This section reports on a search among 15 crystals of space group R-3m that contain platinum for one with a density of 19.173 g/cm³, with a tolerance of 0.400 g/cm³. Each candidate is calculated in turn with MACE-MPA-0 in MACE. The known values of mean atomic mass for the candidates are collected in the table below.

| candidate | mean atomic mass (u) |
|---|---|
| NiAgPt2 | 139.2 |
| NaPt2S3 | 84.9 |
| KPt2S3 | 87.6 |
| Ni3PtSi8 | 49.7 |
| CoPt | 127.0 |
| FeNi2Pt2 | 112.7 |
| NiPtSi4 | 61.0 |
| MgPtO2 | 62.8 |
| HgPtO2 | 106.9 |
| NiCu2Pt | 95.2 |
| CsPt2S3 | 103.2 |
| Au3Pt2 | 196.2 |
| In4AuPt | 141.9 |
| RbPt2S3 | 95.3 |
| CuPt | 129.3 |

For crystals of space group R-3m that contain platinum, a higher mean atomic mass has mostly been accompanied by a higher density in earlier results. This relation is used to direct the search.

1. The search started from NiPtSi4, for which the calculated density is 6.756 g/cm³.
2. The result lies below the target. Accordingly, In4AuPt was selected, whose mean atomic mass of 141.9 u is higher. Its calculation yielded 9.947 g/cm³.
3. Since the value falls short of the target, the next candidate was chosen with a higher mean atomic mass. This is Au3Pt2, at 196.2 u, and the result was 19.227 g/cm³.

This crystal meets the requirement, and the search is accordingly closed.